The aim is to find the biaxial strain in the (110) plane at which ZrSnSe4 (I-4) has a density of 4.655 g/cm³ within 0.010 g/cm³, using PBEsol calculations in GPAW 26.7.0. Runs are available only at 0, +1.5, +3 and +4.5 %.

At 0 %, the starting point, the result is 4.831 g/cm³. Because stretching a crystal usually lowers its density, a value that is too high calls for a move toward +1.5 %. That run gives 4.749 g/cm³. A linear estimate from the last two runs puts the target near +3.2 %. The closest setting available is +3 %, and it yields 4.657 g/cm³. This meets the target of 4.655 g/cm³ within the allowed deviation. No further runs are needed.